The question is at which biaxial strain in the (0001) plane the density of AlGa3O6 (R3) reaches 5.80 g/cm³, within 0.01 g/cm³. Calculations with PBEsol in the unnamed code answer it. No runs can be made at settings other than -0.8, 0, +0.8 and +1.6 %.

The search starts at 0 %. The result is 5.86 g/cm³. Status: the value is too high. Known relation: stretching a crystal usually lowers its density. Next setting: +1.6 %. Result: 5.74 g/cm³. A straight line through the last two runs reaches the target at about +0.80 %. The nearest available setting is +0.8 %. It gives 5.80 g/cm³. This lies within the tolerance. The search ends after three runs.